Finding the strain along [0001] under uniaxial stress that gives Te (P3_121) a target volume per atom

We ask at which strain along [0001] under uniaxial stress the volume per atom of Te (P3_121) reaches 35.961 Å³, within 0.020 Å³. We answer this with r2SCAN calculations in VASP. Calculations are available only at -1.2, 0, +1.2 and +2.4 %.

Our first run uses 0 % and returns 36.184 Å³. The result lies above the target. A second run at -1.2 % is needed to find the direction. It yields 36.307 Å³.

A linear estimate places the target near +2.2 %. The closest available setting is +2.4 %. The run gives 35.951 Å³. The search is complete after three runs, as this result lies within the tolerance.

All runs are listed below in the order in which they were made.

```
strain (%)  volume per atom (Å³)
0                         36.184
-1.2                      36.307
2.4                       35.951
```